Among 15 crystals that contain platinum, we look for a longitudinal speed of sound of 3.6 km/s. A deviation of up to 0.1 km/s is accepted. Candidates are calculated one by one with SevenNet-0, using SevenNet.

Each candidate's volume per atom has been calculated before. The values are listed below.

```
candidate    structure  volume per atom (Å³)
Pt3IrSi3Ge          Pm                 15.57
MnNi2Pt           Pmm2                 12.57
MnFeNi5Pt         Immm                 11.88
YPtBi         P4_2/mmc                 26.18
AlPtMo6           Pm-3                 15.63
ScPt         CsCl type                 18.10
Cu2AgPt           P2/m                 14.51
NiPtIr2Ge4          Pm                 15.68
HfCo2PtSi4          Pm                 13.94
Ni3PtSi2Ge2         Pm                 13.71
CoCuAuPt          Pmm2                 14.39
Fe4Ni5Pt          P2/m                 11.71
Cu5Pt3           P-6m2                 14.17
Fe2NiPt           Pmmm                 12.28
Al2CoPt         P4/mmm                 13.12
```

In crystals that contain platinum, volume per atom and longitudinal speed of sound mostly move in opposite directions: a larger volume per atom goes with a lower longitudinal speed of sound. Earlier results show this, and we use it here.

1. The search begins with HfCo2PtSi4, which gives 4.9 km/s.
2. Since the result is too high, we choose a crystal with a larger volume per atom. This is NiPtIr2Ge4, at 15.68 Å³. Its result is 3.8 km/s.
3. Above the target. Next candidate: ScPt, with a larger volume per atom of 18.10 Å³. Result: 3.6 km/s.

That matches the target. The search stops here.